This report follows a search among 13 crystals of space group P-62m that contain oxygen. The target is a mean nearest-neighbour distance of 2.2819 Å within 0.0200 Å, and we calculate each candidate with MACE-MPA-0 in MACE. Each candidate comes with a known mean atomic mass, listed below.

```
candidate	mean atomic mass (u)
BaSr5O6	56
Sr2H3NO6	24
Li4Te6CO	68
K3Nb3B2O12	30
TiO	32
Y3TiO6	41
ZrO	54
NaO	19
K3Ta3B2O12	44
CaCd5O6	58
Na2OsO4	43
Hf3Sn3O2	115
ZrTi5O6	36
```

For crystals of space group P-62m that contain oxygen, earlier results show that the mean nearest-neighbour distance mostly rises with the mean atomic mass, with a higher mean atomic mass giving a larger mean nearest-neighbour distance. This steers the search.

First we calculate K3Ta3B2O12 and obtain 1.8588 Å. The result is too low, so we move to a crystal with a higher mean atomic mass: Li4Te6CO, with 68 u. It gives 2.4286 Å. A linear estimate from the last two results suggests a mean atomic mass of roughly 62 u. The closest remaining candidate is CaCd5O6, with 58 u, whose calculation yielded 2.2735 Å. This crystal meets the criterion, and the search closes.